Finding the thickness of a film with (10-10) faces that gives CdSe (wurtzite) the wanted minimum direct gap

At which thickness of a film with (10-10) faces does the minimum direct gap of CdSe (wurtzite) reach 1.12 eV, within 0.02 eV? We answer this with PBEsol calculations in GPAW. We can run the calculations only at 7.5, 11.2, 14.9 and 18.7 Å.

Our first run uses 18.7 Å and returns 0.92 eV.

We begin at the edge of the range and get a value that is too low. This leaves one direction open, so we continue with 11.2 Å and obtain 1.13 eV. This lies within the tolerance, so the search stops here after two runs.